**Minimum direct gap across crystals with the zinc-blende structure: search for a target value**

We search 10 crystals with the zinc-blende structure for a minimum direct gap of 4.282 eV, within 0.100 eV, running G0W0@LDA in ABINIT 10.8.3 on a single candidate at each step. A relaxation with LDA precedes these calculations and supplies the crystal structures. For all candidates, the mean atomic mass is available beforehand, as listed below.

| candidate | mean atomic mass (u) |
|---|---|
| InP | 72.90 |
| GaAs | 72.32 |
| GaP | 50.35 |
| GaN | 41.87 |
| AlSb | 74.37 |
| AlAs | 50.95 |
| SiC | 20.05 |
| SnC | 65.36 |
| AlP | 28.98 |
| BP | 20.89 |

Earlier results for crystals with the zinc-blende structure show that those with a higher mean atomic mass mostly have a smaller minimum direct gap. This guides the choice of the next candidate.

For the first candidate, GaAs, the calculation yields a minimum direct gap of 1.207 eV. To bring the result up toward the target, we choose a lower mean atomic mass: AlP with 28.98 u, giving 4.129 eV. From a straight line through the two latest points, the target lies at a mean atomic mass of about 26.71 u. Among the rest, BP with 20.89 u is closest. It returns 4.315 eV. The search therefore ends with this crystal as the one sought.